## A screen of crystals of space group R-3m by transverse speed of sound

This page records a search among 12 crystals of space group R-3m for a transverse speed of sound of 2.855 km/s (tolerance 0.100 km/s). Each candidate was calculated individually with PBEsol as implemented in VASP 6.6.1.

For every candidate, the mean atomic mass is known beforehand and given below.

| candidate | mean atomic mass (u) |
|---|---|
| Ta2Al3Co | 84 |
| Mg2HfB6 | 32 |
| CuScO2 | 35 |
| Mg2AlGa3O8 | 29 |
| MgZnSe2 | 62 |
| TaV2B6 | 39 |
| SnP3 | 53 |
| AgBiTe2 | 143 |
| Ca2PBr | 48 |
| Re2W3 | 185 |
| Ta2VB6 | 53 |
| Sb4C3 | 75 |

Within crystals of space group R-3m, the mean atomic mass and the transverse speed of sound have mostly moved in opposite directions in earlier results, those with a higher mean atomic mass having a lower transverse speed of sound. The next candidate is chosen accordingly.

Starting with TaV2B6, the result is 5.454 km/s.

The value lies above the target. Re2W3, whose mean atomic mass is higher at 185 u, is therefore calculated next and gives 2.811 km/s.

The result falls within the tolerance, so this crystal is the one that was looked for, and the search ends after two runs.